Among 12 crystals of four elements, one with a minimum direct gap of 1.59 eV, within 0.09 eV, is sought. Each candidate gets a separate PW91 calculation in VASP. The mean nearest-neighbour distance of every candidate is known from earlier calculations:

```
candidate   structure  mean nearest-neighbour distance (Å)
K2YAuCl6        Fm-3m                                2.866
AlGa2InAs4      P-4m2                                2.514
HfTiPb2O6        Pmm2                                2.054
Mg2ScNbO6      P4/mmm                                2.095
Zn2CdHgS4        P3m1                                2.430
Y2TiSnO6          R32                                2.045
Sr2ScNbO6      P4/mmm                                2.159
SrSnB2O6          R-3                                1.573
HfTiPb2O6        Amm2                                2.043
Ca2ScNbO6      P4/mmm                                2.129
AlGa2P2N         Imm2                                2.182
Ba2ScNbO6      P4/mmm                                2.199
```

Earlier results for crystals of four elements show that a larger mean nearest-neighbour distance mostly goes with a smaller minimum direct gap. This guides the choice.

The first candidate is AlGa2InAs4, with a minimum direct gap of 0.19 eV.

This is too low, so the next candidate has a smaller mean nearest-neighbour distance: Ca2ScNbO6, at 2.129 Å. It gives 1.37 eV.

The last two results, joined by a straight line, place the target at a mean nearest-neighbour distance of about 2.057 Å. HfTiPb2O6 (Pmm2), at 2.054 Å, is nearest and gives 2.36 eV.

This is too high, so the next candidate has a larger mean nearest-neighbour distance: Mg2ScNbO6, at 2.095 Å. It gives 1.60 eV.

The search ends here. This crystal meets the target of 1.59 eV.